The question is at which strain along [010] under uniaxial stress the density of Al2B3P3N2 (Cm) reaches 2.986 g/cm³, within 0.004 g/cm³. I answered it with LDA calculations in VASP 6.6.1. I can only run the calculations at -1.5, 0, +1.5 and +3 %, so the answer has to come from one of those settings.

My first run was at 0 %, which gives 2.957 g/cm³. The result so far is too low, and stretching a crystal usually lowers its density. That points to -1.5 %, and the run there gave 2.986 g/cm³. That is within the tolerance, so I stopped there.